### Which of the films with (001) faces has the wanted electron affinity

The question is which of 9 films with (001) faces has an electron affinity of 2.7 eV to within 0.1 eV. The electron affinity is obtained candidate by candidate from HSE06@PBE calculations in GPAW. All structures had been relaxed with PBE before the properties were calculated with a different method. Earlier calculations provide the band gap for each of the candidates, which we collect in the table below.

| candidate | crystal structure | film | band gap (eV) |
|---|---|---|---|
| SrTe2(001) | Pa-3 | 7.9 Å | 2.4 |
| MgC2(001) | I4/mmm | 11.3 Å | 3.7 |
| MgO(001) | Pm-3n | 9.4 Å | 2.1 |
| RuP4(001) | P-1 | 18.8 Å | 1.2 |
| Na2SO4(001) | Fddd | 9.4 Å | 6.4 |
| GaBiO3(001) | C2/m | 20.7 Å | 3.0 |
| LuTaO4(001) | P2/c | 7.9 Å | 5.0 |
| MgSiO3(001) | C2/c | 9.9 Å | 4.8 |
| SiGe(001) | Pmma | 22.4 Å, H-capped | 1.3 |

Earlier results for films with (001) faces show that those with a larger band gap mostly have a smaller electron affinity, and we use this to guide the choice of the next candidate. The first candidate is MgO(001), whose electron affinity comes out at 3.5 eV. The result is too high, so we pick MgC2(001), which has a larger band gap of 3.7 eV. Its calculation gives 4.0 eV. The result for MgC2(001) does not follow the expected trend and lies further from the target. So the band gap is not all that counts, and the search goes on. Since the result is above the target, we turn to a crystal with a larger band gap, namely Na2SO4(001) (6.4 eV). It gives 1.9 eV. Drawing a straight line through the last two results, we expect the target near a band gap of 5.4 eV. The closest remaining candidate is LuTaO4(001) (5.0 eV), which yields 2.6 eV. This is the crystal we were looking for, so the search ends here after four runs.